Which of 15 films that contain nitrogen has an ionisation energy of 4.3 eV, within 0.1 eV? To answer this, the ionisation energy is calculated for one candidate at a time with PBE in Quantum ESPRESSO. Values of the mean nearest-neighbour distance for all candidates, obtained in earlier calculations, are collected in the table below.

| candidate | crystal structure | film | mean nearest-neighbour distance (Å) |
|---|---|---|---|
| Al2GaInN4(11-20) | P3m1 | 4.9 Å | 1.8857 |
| YSc2GaN4(110) | – | 10 Å, Ga at the surface | 2.1630 |
| ZnSiN2(11-20) | R3m | 6.2 Å | 1.7586 |
| Y2ScInN4(010) | Cm | 8.4 Å | 2.1951 |
| Ga4In2AsP4N(100) | – | 8 Å, N at the surface | 2.2760 |
| AlN(11-20) | – | 11 Å, Al at the surface | 1.8625 |
| YScAlN3(11-20) | P3m1 | 6.4 Å | 2.0077 |
| YAl2InN4(11-20) | P3m1 | 8.5 Å | 1.9445 |
| ScAlN2(11-20) | P3m1 | 6.7 Å | 1.8981 |
| GaAlN2(010) | Pmc2_1 | 5.5 Å | 1.8491 |
| Li2HfN2(10-11) | P-3m1 | 10.0 Å | 1.9843 |
| Sc3InN4(11-20) | R-3m | 8.1 Å | 2.1517 |
| BN(110) | zinc blende | 10.3 Å | 1.5292 |
| LaTaN2F2(110) | Cmc2_1 | 7.5 Å | 2.0034 |
| InN(11-20) | wurtzite | 9.0 Å | 2.1349 |

Previous work on films that contain nitrogen shows that a larger mean nearest-neighbour distance usually goes with a lower ionisation energy. Within films that contain nitrogen, this serves as a guide when choosing which candidate to calculate. First, Sc3InN4(11-20) is calculated, giving an ionisation energy of 3.7 eV. Too low, so the search moves to a smaller mean nearest-neighbour distance. YScAlN3(11-20), at 2.0077 Å, yields 3.4 eV. With YScAlN3(11-20) the result moves the wrong way, so the mean nearest-neighbour distance is only a rough guide. The search continues from here. Since the result falls short of the target, GaAlN2(010) is chosen next for its smaller mean nearest-neighbour distance of 1.8491 Å. Its value is 5.7 eV. A linear estimate based on the last two results puts the required mean nearest-neighbour distance at about 1.9456 Å. The nearest candidate left is YAl2InN4(11-20), with 1.9445 Å, and the calculation gives 4.4 eV. This crystal matches the target within the tolerance and is the one sought.